Selection of crystals that contain molybdenum by transverse speed of sound

Which of 10 crystals that contain molybdenum has a transverse speed of sound of 3.176 km/s, to within 0.020 km/s? To answer this, the transverse speed of sound is calculated for individual candidates in turn, using EAM in LAMMPS.

Values of the volume per atom from earlier calculations are available for all candidates and are tabulated below.

<table>
<tr><th>candidate</th><th>structure</th><th>volume per atom (Å³)</th></tr>
<tr><td>TiFe2Mo</td><td>P4/mmm</td><td>13.78</td></tr>
<tr><td>WMo</td><td>P4/mmm</td><td>15.79</td></tr>
<tr><td>Ta2W2Mo</td><td>Fmm2</td><td>16.58</td></tr>
<tr><td>TiMo3</td><td>P4/mmm</td><td>15.95</td></tr>
<tr><td>TaW6Mo</td><td>R-3m</td><td>16.06</td></tr>
<tr><td>TiMo2</td><td>cubic Laves</td><td>17.58</td></tr>
<tr><td>NiMo3</td><td>Fm-3m</td><td>14.87</td></tr>
<tr><td>FeMo7</td><td>Im-3m</td><td>15.20</td></tr>
<tr><td>W3Mo5</td><td>C2</td><td>15.77</td></tr>
<tr><td>TaW6Mo</td><td>P2/m</td><td>16.08</td></tr>
</table>

Earlier results for crystals that contain molybdenum show that those with a larger volume per atom mostly have a lower transverse speed of sound. This guides the choice of the next candidate.

1. The initial candidate is FeMo7, which gives 3.419 km/s.
2. To lower the result, the next crystal has a larger volume per atom: TaW6Mo (R-3m), at 16.06 Å³. Its calculation gives 2.807 km/s.
3. Using a linear estimate from the last two results, the target corresponds to a volume per atom of about 15.54 Å³. W3Mo5 is closest with 15.77 Å³, and its calculation yields 3.177 km/s.

W3Mo5 meets the target with 3.177 km/s, after three runs.